This section seeks the strain along [11-20] under uniaxial stress that brings the minimum direct gap of WMoTeSe3 (P3m1) to 1.85 eV within 0.01 eV, using a series of PBE0 calculations in PySCF. Relaxation of the crystal structures was carried out in advance with rev-vdW-DF2. The set of settings at which calculations were possible is limited to -2.25, -1.5, -0.75 and 0 %.

A first run is made at -2.25 %, giving 1.98 eV. A value that is too high at an extreme setting leaves only one direction open. Accordingly, -1.5 % was examined next, and it gave 1.94 eV. A linear estimate from the last two runs places the target near +0.19 %. The closest setting that can be used is 0 %, and there the value is 1.85 eV. The result at 0 %, 1.85 eV, satisfies the target, so 0 % is taken as the answer.